Which share of Cd replaced by Al gives BaCd2As2 (P-3m1) a lattice parameter c of 7.6749 Å within 0.0080 Å? Calculations with PET-OMat-S in UPET answer this. Runs are restricted to 0, 8.33, 16.67 and 25 %, with no intermediate settings possible.

The first run, at 0 %, gives 7.7458 Å.
Since the first run, at the extreme setting, came out too high, the search can only move in one direction. 8.33 % comes next and gives 7.7361 Å.
The last step helped but fell short. The run at 25 %, further along, gives 7.5856 Å.
A linear estimate from the last two points gives about 15.1 %. The closest setting available, 16.67 %, gives 7.6774 Å.
That matches the target of 7.6749 Å within the tolerance, and the search stops here.